**Finding the biaxial strain in the (0001) plane that gives Hf2SeS3 (P3m1) a chosen effective electron mass**

The aim here is to find the biaxial strain in the (0001) plane at which the effective electron mass of Hf2SeS3 (P3m1) reaches 0.64 mₑ, to within 0.01 mₑ. This was done with calculations using PBE in CP2K 2026.2. The geometries come from an earlier relaxation with PBE+D3(BJ). The calculations were limited to the settings -1.5, 0, +1.5 and +3 %. Any answer therefore refers to one of these values rather than to a point in between.

A first run was made at 0 %, and the result is 0.56 mₑ.

The value is below the target, but with only one result the direction is unclear, so I tried +1.5 % next, which gives 0.64 mₑ. Since this is within the tolerance, the search stopped at this point, having taken two runs.